A volume per atom of 16.1 Å³, within 0.1 Å³, was sought for SrCeO3 (P3m1) by varying the biaxial strain in the (0001) plane. All runs were performed with PBE in VASP 6.6.1. Only the values 0, +0.8, +1.6 and +2.4 % can be sampled in the calculations.

A first run was made at +1.6 % and gave 15.9 Å³. Because stretching a crystal usually gives it more volume, a value that is too low indicates on which side the next setting should lie. Accordingly, +2.4 % was tried, with a result of 16.1 Å³. This result is within the tolerance, so the search was concluded.